# Screening of crystals that contain niobium by density of states near the Fermi level

The task is to find which of 10 crystals that contain niobium has a density of states near the Fermi level of 0.51 states/eV per atom, within 0.01 states/eV per atom. The density of states near the Fermi level is calculated for one candidate at a time with PBE in VASP. The mean nearest-neighbour distance of each candidate is known from earlier calculations and is listed below.

```
candidate   structure  mean nearest-neighbour distance (Å)
NbAlN            P31m                               2.0671
Nb3RuCN2         I4mm                               2.1458
NbCu           P4/mmm                               2.7603
Ta3Nb3Si4        Amm2                               2.5478
Sc2TaNbSe6         R3                               2.6553
NbVO4           P-4m2                               1.9707
TiNbW3N5         P3m1                               2.1796
HfTa2NbN4        Cmmm                               2.2146
Hf2TiNbSi4       Pmmm                               2.6640
ZrNbSi2        Pmc2_1                               2.5545
```

Earlier results for crystals that contain niobium show that those with a larger mean nearest-neighbour distance mostly have a higher density of states near the Fermi level. This trend guides the choice of candidates here.

First, Hf2TiNbSi4 was calculated, giving 0.57 states/eV per atom.

The value lies above the target. The next calculation was for ZrNbSi2, which has a smaller mean nearest-neighbour distance (2.5545 Å), and the result was 0.48 states/eV per atom.

As the value is too low, the search moved to a larger mean nearest-neighbour distance, choosing Sc2TaNbSe6 (2.6553 Å). The calculation gave 0.51 states/eV per atom.

This identifies the crystal in question, and no further candidates were examined.